We have 12 crystals that contain germanium and want one with a minimum direct gap of 2.09 eV, within 0.10 eV. The minimum direct gap is calculated for one candidate at a time, with HSE06@PBE using GPAW. These calculations start from structures that had been relaxed with PBEsol, not with the method used for the values themselves. Each candidate's mean atomic mass is known in advance. The values are as follows.

| candidate | mean atomic mass (u) |
|---|---|
| Cd2GeSnO6 (R3) | 51 |
| ZrGeO4 (R-3m) | 38 |
| NbInGe2O6 (P4/mmm) | 45 |
| Si3Ge (P-4m2) | 39 |
| Rb2Ge2I3Br3 (Cm) | 94 |
| GeSnO3 (cubic perovskite) | 48 |
| Ge2BiSbTe5 (Cm) | 124 |
| SiGe2CN4O2 (P1) | 27 |
| Mg6SiGe2 (Immm) | 35 |
| Ag6WGeS8 (Pm) | 73 |
| Mg3In2GeO8 (Cm) | 36 |
| ZrSi2GeO8 (Cmm2) | 29 |

Earlier results for crystals that contain germanium show that those with a higher mean atomic mass mostly have a smaller minimum direct gap, and this guides the choice of candidates.

Our first choice is Mg3In2GeO8, and its minimum direct gap turns out to be 3.57 eV. This is above the target. A higher mean atomic mass should help. Ag6WGeS8 has a mean atomic mass of 73 u, and its result is 2.10 eV. With this result the search ends: this crystal is the one that was looked for.